To find out which pressure gives Y2CdSe4 (P3m1) an effective hole mass of 1.71 mₑ, within 0.01 mₑ, we carry out a series of revTPSS calculations in VASP. Calculations are available only at the following settings: 0, 0.5, 1 and 1.5 GPa.

The search opens with a run at 0.5 GPa, which gives 1.81 mₑ. The value is above the target, but a single run does not show the direction, so we try 1 GPa next and obtain 1.76 mₑ. Following a straight line through the previous two results leads to about 1.50 GPa, so the next run is at 1.5 GPa. It gives 1.71 mₑ. The result lies within the tolerance of the target value, so no further runs are needed.

To summarise the procedure, the runs are set out below in the order in which they were carried out.

```
pressure (GPa)  hole mass (mₑ)
0.5                       1.81
1                         1.76
1.5                       1.71
```